Target: a density of states near the Fermi level of 0.437 states/eV per atom, within 0.010 states/eV per atom, among 10 crystals of two elements. Candidates are run one by one with PBE+D3(BJ) in Quantum ESPRESSO. All crystal structures had first been relaxed with PBE.

The mean atomic mass of each candidate is already known:

| candidate | mean atomic mass (u) |
|---|---|
| CaGe2 (I4/mmm) | 62 |
| GePb (zinc blende) | 140 |
| ZnAu4 (R-3m) | 171 |
| InAs (rock salt) | 95 |
| LiHg (WC type) | 104 |
| Au5Sb (R32) | 184 |
| In3Au7 (C2) | 172 |
| NaS (NiAs type) | 28 |
| In3Ag7 (C2) | 110 |
| Mg3Au (P6_3/mmc) | 67 |

The choice is guided by earlier results for crystals of two elements: where the mean atomic mass is higher, the density of states near the Fermi level is mostly lower. Calculated first, ZnAu4 has a density of states near the Fermi level of 0.299 states/eV per atom. Below the target. A lower mean atomic mass is tried with GePb (140 u), which gives 0.197 states/eV per atom. Against the rule of thumb, GePb moved the result away from the target, so mean atomic mass alone does not decide. The search continues. To bring the value up, Mg3Au follows, whose mean atomic mass of 67 u is lower. Result: 0.311 states/eV per atom. That is too low, so a crystal with a lower mean atomic mass is next: NaS, at 28 u. It gives 0.764 states/eV per atom. Joining the last two results by a straight line points to a mean atomic mass of about 56 u. Among the rest, CaGe2, at 62 u, is closest. Its result is 0.438 states/eV per atom. This crystal is the one looked for, found after five runs.